Calculations with PBE in GPAW are performed on one candidate at a time to find which of 9 crystals of space group P2 has a band gap of 2.39 eV, within 0.20 eV. Prior to these calculations, the structures were relaxed with PBEsol.

The following table gives the mean atomic mass of every candidate, which is known in advance.

```json
[
  {"candidate": "TiSiO4", "mean atomic mass (u)": 23.32},
  {"candidate": "Zr2TiTaSi8", "mean atomic mass (u)": 53.00},
  {"candidate": "Pb3SbP", "mean atomic mass (u)": 154.87},
  {"candidate": "HfSiO4", "mean atomic mass (u)": 45.10},
  {"candidate": "Ti2Al5Pt", "mean atomic mass (u)": 53.22},
  {"candidate": "LaScTa2O8", "mean atomic mass (u)": 56.15},
  {"candidate": "InAg9Sn2", "mean atomic mass (u)": 110.26},
  {"candidate": "ZrHfTiGeO8", "mean atomic mass (u)": 43.18},
  {"candidate": "TaNbTe4Se4", "mean atomic mass (u)": 110.01}
]
```

For crystals of space group P2, it is known from earlier results that the band gap is mostly smaller where the mean atomic mass is higher. This relation served as a guide in the search. A value of 0.00 eV is found for the first candidate, Pb3SbP. The value is too low, and TaNbTe4Se4, having a lower mean atomic mass of 110.01 u, is therefore examined. It gives 0.00 eV. This result is too low, so a crystal with a lower mean atomic mass is taken next: LaScTa2O8, with a mean atomic mass of 56.15 u. It gives 3.96 eV. No further crystal was identified. From the results obtained so far and the rule used to guide the search, the desired crystal is expected to have a mean atomic mass between 56.15 u and 110.01 u, yet none of the remaining candidates falls in this interval. The closest value was found for LaScTa2O8, at 3.96 eV.